Finding a crystal with a chosen density among crystals of four elements

Among 10 crystals of four elements, we look for a density of 7.9 g/cm³. Anything within 0.1 g/cm³ will do. The density comes from PBEsol calculations in VASP, done for one candidate after another. Each candidate's mean atomic mass is known in advance. The table gives it:

| candidate | structure | mean atomic mass (u) |
|---|---|---|
| ZnCdC2N4 | P-3m1 | 32 |
| GaInBAs3 | Imm2 | 70 |
| YAgPt2O4 | I4/mmm | 81 |
| Ba2LaTaO6 | P4/mmm | 69 |
| Sr4CdHgGe2 | R-3m | 101 |
| TiNbNO3 | P2_1 | 34 |
| ZnCd3Te2Se2 | Amm2 | 102 |
| In8CoCuPd2 | I4/mmm | 104 |
| BaIn2AgRh | I4mm | 116 |
| Ca2CdNiO6 | P4/mmm | 35 |

In earlier results for crystals of four elements, mean atomic mass and density mostly rise together. So we pick candidates by their mean atomic mass.

We start with Sr4CdHgGe2. The result is 5.8 g/cm³.

To bring the value up, the next candidate has a higher mean atomic mass: BaIn2AgRh (116 u). The result is 7.8 g/cm³.

That is our crystal. In total we made two runs.